### Mo2Si5C7 (R3m): the pressure that gives a chosen lattice parameter c

The lattice parameter c of Mo2Si5C7 (R3m) is to be brought to 55.8064 Å, within 0.0300 Å, by choosing the pressure. The calculations use SevenNet 0.13.0 with SevenNet-l3i5. Calculations can be done at 0, 2, 4 and 8 GPa and at no other setting.

The search begins at 0 GPa, with a result of 56.1597 Å.

It is known that pressure usually shortens the lattice parameters. With the current value too high, the search continues at 4 GPa, which yields 55.8212 Å.

The result lies close enough to 55.8064 Å, so the search stops after two runs.